In this example we search 11 point defects in crystals that contain antimony for one with a defect formation energy of 2.60 eV, within 0.10 eV. Each candidate's defect formation energy is calculated in turn with LDA in CP2K 2026.2. Earlier calculations provide the following values of the maximum shift of a host atom for the candidates.

| candidate | crystal structure | defect | max. shift of a host atom (Å) |
|---|---|---|---|
| SnBiSbSe4 | R3m | Bi vacancy, cell of 27 atoms | 0.2 |
| Al2Ga3Sb4As | Imm2 | Sb vacancy (site 1 of 4), cell of 49 atoms | 0.7 |
| Ge2Sb2Te5 | P-3m1 | Sb-on-Te antisite (next to 6 Ge), cell of 36 atoms | 0.1 |
| AlIn2SbP2 | Imm2 | In-on-Al antisite, cell of 30 atoms | 0.2 |
| GeBi2Sb2Te7 | P3m1 | Bi-on-Sb antisite (site 1 of 2), cell of 36 atoms | 0.1 |
| BiSb5Te6Se3 | Cm | Te vacancy (site 5 of 6), cell of 44 atoms | 0.2 |
| Sb6Te7Se2 | C2/m | Sb vacancy (site 2 of 2), cell of 29 atoms | 0.2 |
| Sb4Se3S3 | Pm | Sb vacancy (next to 3 S and 3 Se), cell of 39 atoms | 1.9 |
| CdSbS2Br | C2/m | Sb vacancy, cell of 29 atoms | 0.7 |
| Al8Sb3As2P3 | P3m1 | As-on-Sb antisite (site 1 of 3), cell of 48 atoms | 0.1 |
| BiSbTeSe2 | – | Sb vacancy, sheet, cell of 19 atoms | 0.3 |

We can use earlier results for point defects in crystals that contain antimony here: those with a larger maximum shift of a host atom mostly have a higher defect formation energy, so this guides the choice. The first candidate is the Sb vacancy in Al2Ga3Sb4As. Its defect formation energy comes out as 3.08 eV. We are above the target, so we go to the Bi vacancy in SnBiSbSe4, whose maximum shift of a host atom is smaller at 0.2 Å. This gives 1.97 eV. We are below the target, so we go to the Sb vacancy in BiSbTeSe2, whose maximum shift of a host atom is larger at 0.3 Å. This gives 2.54 eV. This lies within the tolerance, so we have found our crystal after three runs.